Runs with PET-OMat-S in UPET are used to find a crystal with a maximum zone-centre phonon frequency without LO shift of 780.2 cm⁻¹, within 20.0 cm⁻¹. There are 9 crystals of three elements to choose from, and they are calculated one at a time. The table shows the mean nearest-neighbour distance for each candidate. These values were obtained in earlier calculations.

| candidate | structure | mean nearest-neighbour distance (Å) |
|---|---|---|
| V4SeS7 | R3m | 2.32 |
| YTi2Si2 | P-3m1 | 2.63 |
| NbSbO4 | Cmmm | 2.06 |
| In3Cu4Sn | Pmm2 | 2.63 |
| LuGa3Te4 | I422 | 2.94 |
| Al2CO | I-42d | 1.94 |
| NiPd2Rh | Pmm2 | 2.63 |
| Zr4SiGe3 | Pmm2 | 2.77 |
| Nb3WO8 | Cmmm | 2.05 |

Among crystals of three elements, a larger mean nearest-neighbour distance mostly goes with a lower maximum zone-centre phonon frequency without LO shift. The search uses this to pick candidates. The first candidate is LuGa3Te4. Its maximum zone-centre phonon frequency without LO shift comes out as 167.3 cm⁻¹. This result is too low. A crystal with a smaller mean nearest-neighbour distance is therefore next. This is Al2CO, with a mean nearest-neighbour distance of 1.94 Å. It gives 785.7 cm⁻¹. This is within the tolerance. This crystal is the one sought.